Among 11 crystals that contain indium, one with an effective hole mass of 1.37 mₑ, within 0.05 mₑ, is sought. Each candidate gets a separate PBE calculation in VASP.

Earlier calculations provide these band gaps for the candidates:

```
candidate             band gap (eV)
AlIn3P4 (Amm2)                0.927
YSc2In2N5 (R-3m)              1.327
Y2ScInN4 (Pmmm)               0.646
AlIn7P8 (P-42m)               0.733
Y3ScAl6In2N12 (P31m)          1.795
Na2AlInSi4O12 (C2)            4.209
Al3In2As3P2 (Cm)              1.091
AlGa2In3N6 (P1)               0.778
YSc4InN6 (C2)                 0.744
MgGaInO4 (Imma)               2.094
In2HgSe4 (I-4)                0.623
```

For crystals that contain indium, earlier results show band gap and effective hole mass mostly rising together. A larger band gap therefore points to a larger effective hole mass.

1. First calculated is Y3ScAl6In2N12: 1.26 mₑ.
2. The value falls short of the target, which points to a larger band gap. MgGaInO4, with 2.094 eV, gives 1.40 mₑ.

This crystal fits the target, and no further candidates are needed.